### Adjusting biaxial strain in the (110) plane in LaMg (CsCl type) until the strain normal to the plane matches the target

Question for this entry: at which biaxial strain in the (110) plane does the strain normal to the plane of LaMg (CsCl type) come to -0.71 % (within 0.06 %)? I answer it with PET-OMAD-S runs in UPET. Runs are possible at -1, -0.5, +0.5 and +1 % and at no other setting.

First setting tried: -1 %. Result: 0.58 %. Result is too high. From physics, a crystal that is stretched in a plane usually gets thinner across it. Next I ran +0.5 %, and it gave -0.38 %. A straight line through the last two runs reaches the target at about +1.02 %. The nearest setting available is +1 %, which gives -0.71 %. Good enough: the result is within tolerance, and I made three runs in total.